**Locating the biaxial strain in the (001) plane that yields a desired volume per atom for K5SnAs3 (P2_1/c)**

At which biaxial strain in the (001) plane does the volume per atom of K5SnAs3 (P2_1/c) reach 32.219 Å³, within 0.020 Å³? We answer this with PBEsol calculations in VASP 6.6.1. The accessible settings are restricted to -0.5, 0, +0.5 and +1 %.

We start at +1 % and obtain 32.378 Å³.

The value obtained so far is too high. It is known that stretching a crystal usually gives it more volume, so the search moves to 0 % and obtains 32.022 Å³.

The last two results, joined by a straight line, meet the target at roughly +0.55 %. At +0.5 %, the nearest setting, the calculation yields 32.220 Å³.

The search is complete after three runs, since this value matches the target within the tolerance.